**Selecting among crystals of four elements by longitudinal speed of sound**

Among 13 crystals of four elements, one is to be found whose longitudinal speed of sound equals 4.49 km/s within a tolerance of 0.20 km/s. The candidates are calculated one after another, with PBEsol in the unnamed plane-wave code.

The table below lists the volume per atom of the candidates, taken from earlier calculations.

```
candidate,volume per atom (Å³)
AlGa2In3P6 (P31m),22.731
In5AsP3N (Imm2),23.555
ScAlBi2O6 (R3),12.983
Zr2Mo2SiC3 (P6_3mc),12.596
MgZnCd2Se4 (I-4),26.059
TaAlNiIr (P4mm),13.690
Zr2TiPtSi4 (Pm),15.822
RbCeSeO (Pmm2),30.477
HfVWC2 (R3m),11.800
Sc3AlBN5 (Cm),10.326
ZnAlGaSe4 (I-4),23.546
Si3GeN4O2 (P1),12.395
RuW2MoC4 (Pmm2),10.066
```

Among crystals of four elements, a larger volume per atom has mostly been found to go with a lower longitudinal speed of sound. The choice of candidates is guided accordingly.

The search is begun with Si3GeN4O2, for which 8.25 km/s is obtained. This is too high, so a crystal with a larger volume per atom is taken next: In5AsP3N, whose volume per atom is 23.555 Å³. It gives 4.63 km/s. This result is within the tolerance of the target, so the search among the crystals is complete.